Locating a crystal with a specified band gap among crystals that contain tin

This search aimed to find, among 16 crystals that contain tin, one whose band gap came within 0.200 eV of 2.642 eV. Each candidate was calculated in turn with mBJ using VASP. The structures used here had previously been relaxed with PBE. The mean atomic mass of each candidate was already known and is listed in the following table.

```
candidate,mean atomic mass (u)
HfPt2SnS8 (C2/m),79
SnO2 (C2/c),50
SiGe3Sn4N8 (P1),52
SnPb2TeS2 (I4mm),121
Mg4SiGe2SnN8 (P1),31
SiSnC2 (P3m1),43
ZrHf2SnO8 (I-42m),58
HfSi2SnO8 (Pmmm),40
SrSnO3 (cubic perovskite),51
Mg4Hf2SiSnN8 (P1),45
Si6SnC7 (I-4m2),27
HfSn3S8 (R-3m),66
Si3SnO8 (P-4),28
ZrSnPb2O6 (R3m),72
GeSnTeS (Cm),88
PdSnSe (P2_13),101
```

Earlier results for crystals that contain tin showed that those with a higher mean atomic mass mostly had a smaller band gap, and this guided the choice of candidates.

The calculation for HfSn3S8, the first candidate, gave 1.545 eV. Since the result was too low, the next candidate was chosen with a lower mean atomic mass. This was Mg4Hf2SiSnN8 (45 u), which gave 3.493 eV. Based on a linear estimate from the last two results, the target corresponded to a mean atomic mass of about 54 u. Next came SiGe3Sn4N8, the nearest remaining candidate (52 u), which gave 1.732 eV. From the last two results, a straight line suggested a mean atomic mass of about 48 u. Among those left, SnO2 was nearest at 50 u, and its result was 2.666 eV. This was the crystal that had been sought, and the search ended there.